Which of the crystals of four elements has the wanted effective hole mass

The task is to find which of 9 crystals of four elements has an effective hole mass of 0.19 mₑ, within 0.04 mₑ. We calculate the effective hole mass for one candidate at a time with PBE+D3(BJ) in GPAW. From earlier calculations we already know the minimum direct gap of every candidate. The values are collected here:

| candidate | structure | minimum direct gap (eV) |
|---|---|---|
| ScSbTeSe2 | R3m | 0.63 |
| MoGeAs2F4 | Amm2 | 0.89 |
| ZrHf2SeS5 | P3m1 | 1.01 |
| ScSb3Te5Se | Pm | 0.48 |
| GeSn3Se4S4 | P3m1 | 0.55 |
| Al4Sb2AsP | Cm | 0.50 |
| LiAuIBr | P3m1 | 0.72 |
| GaIn5Se5S | Cm | 0.47 |
| Sb2SeSI2 | P2_1/m | 1.40 |

For crystals of four elements, earlier results suggest that the minimum direct gap and the effective hole mass rise together: a larger minimum direct gap mostly means a larger effective hole mass. The choice of candidate follows this rule.

Our first candidate, ZrHf2SeS5, gives an effective hole mass of 0.31 mₑ. To bring the result down, we choose LiAuIBr, whose minimum direct gap of 0.72 eV is smaller. Its result is 0.71 mₑ. The result for LiAuIBr breaks the rule of thumb, a reminder that the minimum direct gap is not the only factor. The search continues. We are above the target. The next crystal, GaIn5Se5S, has a smaller minimum direct gap (0.47 eV) and gives 0.16 mₑ. This is the one we were looking for, found after three runs.